The aim was to find the biaxial strain in the (0001) plane at which the volume per atom of MoTeSe (P-3m1) reached 21.10 Å³, within 0.06 Å³. This was determined by calculations with PBE+D3(BJ) in VASP 6.6.1. Only the settings -3.6, -2.4, -1.2 and 0 % were accessible to the calculations.

The first run, at 0 %, gave 21.89 Å³.

The current value was too high, and because stretching a crystal usually gives it more volume, the search turned to the side this implied. At -1.2 % the result was 21.48 Å³.

A linear estimate put the target at approximately -2.3 %. The closest setting that could be used was -2.4 %, where the result was 21.07 Å³.

This met the target of 21.10 Å³ within the tolerance, and no further runs were made.